For 12 crystals of space group R-3m that contain nitrogen, a minimum direct gap of 3.8 eV is sought, within 0.1 eV. One candidate at a time is calculated, using HSE06@PBE in GPAW. Relaxation of the structures was done beforehand, with r2SCAN. The table below gives the known mean atomic mass of every candidate.

```json
[
  {"candidate": "NaSbN2", "mean atomic mass (u)": 43.19},
  {"candidate": "CaCN2", "mean atomic mass (u)": 20.03},
  {"candidate": "Ca2BrN", "mean atomic mass (u)": 43.52},
  {"candidate": "Ba2NCl", "mean atomic mass (u)": 81.03},
  {"candidate": "MgSiN2", "mean atomic mass (u)": 20.10},
  {"candidate": "SnCN2", "mean atomic mass (u)": 39.68},
  {"candidate": "Ca2NCl", "mean atomic mass (u)": 32.40},
  {"candidate": "SrCN2", "mean atomic mass (u)": 31.91},
  {"candidate": "RbN3", "mean atomic mass (u)": 31.87},
  {"candidate": "LiN3", "mean atomic mass (u)": 12.24},
  {"candidate": "CdCN2", "mean atomic mass (u)": 38.11},
  {"candidate": "ZrGe5N8", "mean atomic mass (u)": 40.46}
]
```

Earlier results for crystals of space group R-3m that contain nitrogen show that those with a higher mean atomic mass mostly have a smaller minimum direct gap. This is used to guide the choice. First, NaSbN2 is calculated. The result is 3.1 eV. This is too low. So a crystal with a lower mean atomic mass is taken next: CdCN2, with 38.11 u. It gives 3.6 eV. Too low a value is found. Next comes Ca2NCl, whose mean atomic mass is lower, at 32.40 u. The result is 3.7 eV. This crystal is accordingly the one looked for, and no further crystals are examined.